**The volume per atom of GaBAsP (R3m) as a function of strain along [1-100] under uniaxial stress, with a search for a target value**

I look for the strain along [1-100] under uniaxial stress at which the volume per atom of GaBAsP (R3m) comes to 17.21 Å³, within 0.01 Å³, using rev-vdW-DF2 in VASP 6.6.1. I can give results for -0.75, 0, +0.75 and +1.5 % only, since these are the settings at which runs are possible.

At +1.5 %, the first result is 17.30 Å³. The value so far is too high. Since stretching a crystal usually gives it more volume, I moved to 0 %, which gave 17.13 Å³. A linear estimate gives about +0.71 %. The nearest setting to that is +0.75 %, where the result is 17.21 Å³. With this, the search is done. The result is within the tolerance, and it took three runs.